The aim here is a volume per atom of 9.169 Å³ for TiSiO4 (I4_1md), accurate to 0.010 Å³, and the setting to vary is the pressure. All runs use PET-OMat-S in UPET. It is worth stating the constraint explicitly: the only settings available for runs are 0, 1.5, 3, 4.5 and 6 GPa.

The first calculation is done at 0 GPa. It gives 9.342 Å³. The value so far is too high. Since pressure lowers the volume per atom, the next setting should lie on the side this indicates, and so we take 1.5 GPa, which gives 9.280 Å³.

If we draw a straight line through the last two points, it meets the target near 4.2 GPa. We take 4.5 GPa, the closest setting we have, and obtain 9.164 Å³. That meets the tolerance, and we can stop after three runs.